## Which of the crystals that contain yttrium has the elastic constant C11 we need

We are looking among 13 crystals that contain yttrium for one with an elastic constant C11 of 70.1 GPa, to within 10.0 GPa. Each candidate is calculated separately with PET-OMAD-S in UPET 0.3.1. Earlier calculations give the volume per atom for each candidate, as listed below.

<table>
<tr><th>candidate</th><th>volume per atom (Å³)</th></tr>
<tr><td>YSc4N5 (I4/mmm)</td><td>11.8</td></tr>
<tr><td>CaLiY6 (P-6m2)</td><td>30.6</td></tr>
<tr><td>YSc3As4 (R-3m)</td><td>20.8</td></tr>
<tr><td>KYSe2 (R-3m)</td><td>28.1</td></tr>
<tr><td>YSc3P4 (R-3m)</td><td>19.0</td></tr>
<tr><td>NaYO2 (R-3m)</td><td>13.7</td></tr>
<tr><td>YRu2P2 (I4/mmm)</td><td>15.2</td></tr>
<tr><td>YSc3Sb4 (R-3m)</td><td>25.5</td></tr>
<tr><td>YS (rock salt)</td><td>20.3</td></tr>
<tr><td>YZn (CsCl type)</td><td>21.8</td></tr>
<tr><td>YRh2 (cubic Laves)</td><td>17.1</td></tr>
<tr><td>YAg2 (I4/mmm)</td><td>20.5</td></tr>
<tr><td>YSc2GaN4 (I4/mmm)</td><td>11.7</td></tr>
</table>

A useful guide for crystals that contain yttrium: in earlier results, a larger volume per atom mostly came with a lower elastic constant C11. We choose candidates with this in mind.

First up is CaLiY6, with a result of 51.4 GPa.

Since we fell short, we look for a smaller volume per atom. KYSe2, at 28.1 Å³, gives 76.0 GPa.

This is close enough to the target of 70.1 GPa, and the search ends with this crystal after two runs.